Question: which of these 13 crystals of four elements reaches a minimum direct gap of 1.42 eV, within 0.20 eV? We answer it with HSE06 in the unnamed plane-wave code, one candidate per run. We did not relax the structures with the same method. The relaxation was done before, with PBEsol.

For every candidate, the mean atomic mass is known in advance. Here it is.

```
candidate           mean atomic mass (u)
Sc2Ag2TeSe3 (Fmm2)                  83.8
Sr2HfSnO6 (I4/m)                    56.8
K2TaSbO6 (Fm-3m)                    47.7
Zr2HfTiO8 (C222)                    44.7
SrSc2HfO6 (Pmc2_1)                  45.2
Ba2TiPbO6 (Amm2)                    62.6
LuYO2F2 (R3m)                       55.6
BaSrTi2O6 (Cm)                      41.7
Cs2NaCuO2 (C2/m)                    64.1
HgPbAsBr (R3m)                     140.7
Cd5TeSeS3 (R3m)                     86.5
Sc2Ga5InN8 (P-42m)                  41.6
Zn5Te2Se2S (R3m)                    77.2
```

We use a trend from earlier results. In crystals of four elements, a higher mean atomic mass usually comes with a smaller minimum direct gap.

1. The first candidate is Cd5TeSeS3. The calculation gives 0.70 eV.
2. The result is too low, so we go to a lower mean atomic mass. The next candidate is Zn5Te2Se2S (mean atomic mass 77.2 u). We get 1.41 eV.

This matches the target of 1.42 eV. The search ends here.